## Which uniaxial strain along z gives BaTiO3 (cubic perovskite) the energy above the undeformed crystal we want

The question is at which uniaxial strain along z the energy above the undeformed crystal of BaTiO3 (cubic perovskite) reaches 2.3 meV/atom, within 0.6 meV/atom. I answered it with LDA calculations in the unnamed plane-wave code. Any run would have to use one of -3, -2.4, -1.2 and −0.6 %.

At −2.4 %, the first result is 8.3 meV/atom.

Right now the value is too high. Since the energy rises as the crystal is deformed further, I moved to −0.6 %. The value there is 0.5 meV/atom.

Since the target falls between −2.4 % and −0.6 %, I tried −1.2 %. That gives 2.0 meV/atom.

This one is within the tolerance. The search is finished.